A target degree of spin polarisation near the Fermi level among crystals that contain nickel

Among 15 crystals that contain nickel, the aim is to find one whose degree of spin polarisation near the Fermi level equals 66.2 % to within 2.0 %. Candidates are calculated one after another with r2SCAN in the unnamed plane-wave code.

Earlier calculations give the mean nearest-neighbour distance of each candidate, listed in the following table.

| candidate | mean nearest-neighbour distance (Å) |
|---|---|
| Mn3AlNi4 (Im-3m) | 2.52 |
| Co3Ni3Ru (R3m) | 2.47 |
| Mn6AlNi (Pm-3) | 2.48 |
| BaNi3O4 (Cmmm) | 1.97 |
| Ni2AgIr3 (P3m1) | 2.57 |
| NiAuO2 (R-3m) | 1.98 |
| Ni2Pt (I4/mmm) | 2.50 |
| NiMoO3 (R-3) | 1.96 |
| Fe5Ni2Pd2Pt (P4mm) | 2.58 |
| Fe2Ni2N (P4/mmm) | 2.02 |
| Co3Ni3Ir (R3m) | 2.47 |
| SrNi2O3 (Cmmm) | 1.98 |
| V2CoNi2Si4 (P3m1) | 2.33 |
| Fe2NiSn (F-43m) | 2.59 |
| CoNi (CsCl type) | 2.42 |

For crystals that contain nickel, earlier results indicate that the mean nearest-neighbour distance and the degree of spin polarisation near the Fermi level mostly move in opposite directions: a larger mean nearest-neighbour distance tends to accompany a smaller value of degree of spin polarisation near the Fermi level. The choice of candidates follows this. The first candidate is NiAuO2, with a degree of spin polarisation near the Fermi level of 77.3 %. Because the result is too high, Fe2Ni2N is calculated next. Its mean nearest-neighbour distance of 2.02 Å is larger, and it yields 64.7 %. With this result the search for a crystal matching 66.2 % is complete.